**Reaching a chosen band gap in ZnSn3O4 (P4mm) by adjusting pressure**

The question here concerns ZnSn3O4 (P4mm): what pressure brings its band gap to 0.70 eV, give or take 0.05 eV? Calculations with HSE06@PBE, carried out in GPAW, provide the answer. Before these calculations, the crystal structures had been relaxed with a different method, namely r2SCAN+rVV10. The settings available for the runs are limited to 0, 1.5, 3, 4.5 and 6 GPa.

At 3 GPa, the initial run gives a value of 0.92 eV. So far the value is above the target. To learn which way to go, we make a second run at 1.5 GPa, and it returns 1.20 eV. The linear estimate based on the two most recent runs is about 4.2 GPa. Since 4.5 GPa is the nearest setting available, we calculate there and find 0.69 eV. That is within the tolerance around the target of 0.70 eV, which brings the search to an end.